Identification of a crystal with a specified formation energy among crystals that contain lead

Calculations with PET-OMat-S in UPET were run one candidate at a time to find which of 10 crystals that contain lead gives a formation energy of −0.257 eV/atom within 0.040 eV/atom.

Values of mean nearest-neighbour distance for all candidates, taken from previous calculations, were as follows.

```
candidate    structure  mean nearest-neighbour distance (Å)
Na4AuPd3Pb4       C222                                 2.92
AlPb2           I4/mmm                                 3.12
SnPb4S5           R-3m                                 2.98
CdSn2Pb3Te6       Cmmm                                 3.16
InFe6Pb5          Imm2                                 2.70
Si3Pb2C5            Cm                                 1.97
Ge2SnPb2C        I-4m2                                 2.54
ZrPbTe3       P6_3/mmc                                 3.07
SiGe3SnPb2C       Amm2                                 2.38
Si3Pb2C5            C2                                 1.97
```

Previous results for crystals that contain lead had shown that a larger mean nearest-neighbour distance was mostly accompanied by a lower formation energy, and the next pick was based on this.

Run one was done for SnPb4S5 and gave −0.526 eV/atom.

Too low. The next candidate, InFe6Pb5, had a smaller mean nearest-neighbour distance (2.70 Å) and gave 0.295 eV/atom.

A straight line through the last two results put the target at a mean nearest-neighbour distance of about 2.89 Å. Of the remaining candidates, Na4AuPd3Pb4 came nearest (2.92 Å) and gave −0.284 eV/atom.

This crystal fulfilled the target, −0.257 eV/atom, and the search ended after three runs.